**Control of the density of PbTe (rock salt) through the strain along [001] under uniaxial stress**

To find the strain along [001] under uniaxial stress that gives PbTe (rock salt) a density of 8.09 g/cm³ within 0.02 g/cm³, I ran a series of r2SCAN calculations with VASP. Only a fixed set of settings could be run, namely -2.4, -1.2, 0, +1.2 and +2.4 %.

At +2.4 %, the first calculation yielded 7.84 g/cm³. It is known that stretching a crystal usually lowers its density. Because the current value was too low, this pointed to +1.2 % as the next setting, and the run there gave 7.92 g/cm³.

A linear estimate from the last two results puts the target near -1.3 %. I used the closest available setting, -1.2 %, which gave 8.10 g/cm³. This falls within the tolerance, and the search was complete.